For Ge3Sn3N8 (R3), the biaxial strain in the (0001) plane is sought at which the density comes to 6.03 g/cm³, within 0.01 g/cm³. Each run is a calculation with PET-MAD-S 1.6 in UPET. The set of settings at which calculations were possible is limited to -0.8, 0, +0.8 and +1.6 %.

At 0 %, the initial run yields 6.17 g/cm³.

Given that the present result is too high, and given that stretching a crystal usually lowers its density, the appropriate next setting is +1.6 %. It gives 6.03 g/cm³.

With this result inside the tolerance, the search is complete after two runs.